For C (P6_3/mmc), the biaxial strain in the (0001) plane is varied until the elastic constant C12 is within 7 GPa of 238 GPa. All runs use rev-vdW-DF2 in Quantum ESPRESSO. Calculations are available only at -1.2, 0, +1.2 and +2.4 %.

Starting value: 189 GPa at 0 %.
This is too low. A single run does not show which direction raises the value, so a second run is made at +1.2 %. It gives 146 GPa.
A straight line through the last two runs reaches the target at about -1.4 %. The nearest available setting is -1.2 %, which gives 239 GPa.
The result matches 238 GPa within the tolerance. The search ends after three runs.